### Search among crystals that contain silicon for a target longitudinal speed of sound

Sought: one of 8 crystals that contain silicon with a longitudinal speed of sound of 6.37 km/s, within 0.20 km/s. Candidates are calculated one at a time with PET-OMat-S in UPET. The candidates and their known mean atomic mass are as follows.

```
candidate  structure  mean atomic mass (u)
Al8Si3C3        C2/m                 24.01
TaWSi2C4        P3m1                 58.63
Ir2SiGe       P2_1/m                121.29
SiC        NiAs type                 20.05
CoPd2Si6        Immm                 48.92
CrSi2         P6_422                 36.06
ZnFe6Si         R-3m                 53.57
Si2PbN4        I-42d                 45.63
```

Among crystals that contain silicon, those with a higher mean atomic mass have mostly had a lower longitudinal speed of sound in earlier results, and the search uses this.

Starting with SiC gives a longitudinal speed of sound of 10.50 km/s.

Too high. Next is a crystal with a higher mean atomic mass: TaWSi2C4, at 58.63 u. It gives 6.27 km/s.

The result is within the tolerance. This crystal is the one sought, found after two runs.